Find the share of Cd replaced by Ca at which CdO (rock salt) has an entropy at 298 K of 26.64 J/(K·mol of atoms), within 0.40 J/(K·mol of atoms). The runs use PBEsol in VASP 6.6.1. We may compute the crystal at 0, 25, 50, 75 and 100 % and at no other setting.

At 50 %, the first run gives 24.38 J/(K·mol of atoms). One run below the target fixes no direction, so a second is made at 0 %, giving 28.50 J/(K·mol of atoms). A straight line through the last two runs reaches the target at about 23 %. The nearest available setting is 25 %, which gives 26.45 J/(K·mol of atoms). This matches 26.64 J/(K·mol of atoms) within the tolerance, which ends the search.

The following table summarizes every run described above, in order.

```
share replaced (%)  entropy at 298 K (J/(K·mol of atoms))
50                                                  24.38
0                                                   28.50
25                                                  26.45
```